Using VASP 6.6.1 with PBEsol, runs at several settings were made to find the strain along [1-100] under uniaxial stress at which the uniaxial stress of ScZnInO4 (R3m) is 3.22 GPa, within 0.40 GPa. Only the settings -3, -1.5, +1.5 and +3 % were available for the runs.

The search begins at +3 %, where the result is 4.25 GPa.

Physics gives a clear hint here: more stretching needs more tensile stress. With the value too high, the next setting to try was +1.5 %, and it produced 2.05 GPa. Neither +1.5 % nor +3 % meets the tolerance, although the target of 3.22 GPa lies between their results and the two settings are neighbours. The closest result is 4.25 GPa, from +3 %. Drawing a straight line between both results gives about +2.3 % for the target.